The question addressed here is which share of Ga replaced by Al yields a lattice parameter b of 11.8993 Å for Ga3As2P (Imm2), within 0.0030 Å. It is answered by PBEsol calculations in VASP 6.6.1. The set of settings for which runs are possible is limited to 0, 16.7, 66.7, 83.3 and 100 %.

At 0 %, a value of 11.8439 Å is obtained. A value that was too low was obtained at the extreme setting used first, so that only one side of the range was left to be searched. The calculation with 66.7 % gave 11.8831 Å. The last two runs define a straight line that meets the target near 94 %. The closest setting that can be used is 100 %, which gives 11.8995 Å. This is within the tolerance of the target, 11.8993 Å, and the search was ended after three runs.